**Finding the strain along [001] under uniaxial stress at which Ta2Ni (antifluorite) reaches a given uniaxial stress**

Exercise: at which strain along [001] under uniaxial stress does the uniaxial stress of Ta2Ni (antifluorite) reach −1.23 GPa, within 0.30 GPa? We answer this with PBEsol calculations in VASP. Consider only -1.6, -0.8, +0.8 and +1.6 %, since runs at any other setting are not possible here.

A first calculation at +0.8 % gives 1.26 GPa. The current result is too high. It is known that more stretching needs more tensile stress. The search therefore moves to −0.8 %, which gives −1.28 GPa. The tolerance is satisfied, and the search is complete.